Identification among crystals that contain lutetium of a crystal with a given minimum direct gap

The aim is to identify, among 12 crystals that contain lutetium, one whose minimum direct gap equals 3.8 eV within 0.1 eV. Each candidate is calculated separately in GPAW 26.7.0 using LDA. The crystal structures had been relaxed with PBEsol before these calculations were performed. The table below gives the known mean atomic mass for every candidate.

| candidate | structure | mean atomic mass (u) |
|---|---|---|
| LuAl3N4 | P3m1 | 39.0 |
| LuScAl2O6 | Imm2 | 37.0 |
| LaLuO3 | Pnma | 72.4 |
| LuYSi2O7 | C2 | 39.3 |
| LuAl3O6 | R3 | 35.2 |
| LuGaO3 | R3c | 58.5 |
| CsLuS2 | P6_3/mmc | 93.0 |
| LaLuAl2O6 | I-42m | 46.4 |
| LuAlGa2O6 | Cm | 43.7 |
| Lu2Zr2O7 | Fd-3m | 58.6 |
| LuVO4 | I4_1/amd | 48.3 |
| LuScInN3 | Imm2 | 62.8 |

For crystals that contain lutetium, previous results show a tendency for the minimum direct gap to be smaller where the mean atomic mass is higher. This is used to guide the search. The first candidate is LuAl3O6, whose minimum direct gap comes out as 5.1 eV. Too high, so LuGaO3 is tried next, with a higher mean atomic mass of 58.5 u. Its result is 3.5 eV. Too low. The search turns to LuVO4, whose mean atomic mass of 48.3 u is lower, and finds 2.8 eV. Contrary to expectation, LuVO4 gives a value further from the target. The mean atomic mass is evidently not the only factor, and the search proceeds. With the value too low, LuScAl2O6 is chosen next for its lower mean atomic mass of 37.0 u. The calculation returns 3.7 eV. The result is within the tolerance, and the search ends with this crystal.